## Tuning the volume per atom of PbO2 (rutile) by biaxial strain in the (110) plane

The question here concerns PbO2 (rutile): for what biaxial strain in the (110) plane is its volume per atom equal to 13.90 Å³, within 0.02 Å³? I address it with SCAN+rVV10, as implemented in VASP. Calculations are available only at the following settings: -0.5, 0, +0.5 and +1 %.

I started the search at 0 %, where the value comes out as 14.00 Å³. The value so far is too high. Since stretching a crystal usually gives it more volume, I move to -0.5 %, which gives 13.89 Å³. That is close enough to 13.90 Å³, and the search is complete.